For SiC (wurtzite), the question is which biaxial strain in the (10-10) plane gives a volume per atom of 10.37 Å³ within 0.02 Å³. Each run is an EDIP calculation in LAMMPS. The entries for this crystal cover -2.25, -1.5, -0.75 and 0 % and no other settings.

A first calculation at -1.5 % yields 10.15 Å³. So far the value is too low. It is known that stretching a crystal usually gives it more volume. Accordingly -0.75 % is tried next and yields 10.26 Å³. A linear estimate through the last two points gives about 0.00 %, so the next run is at 0 %. It yields 10.38 Å³. With this run the target of 10.37 Å³ is reached within the tolerance, after three runs in all.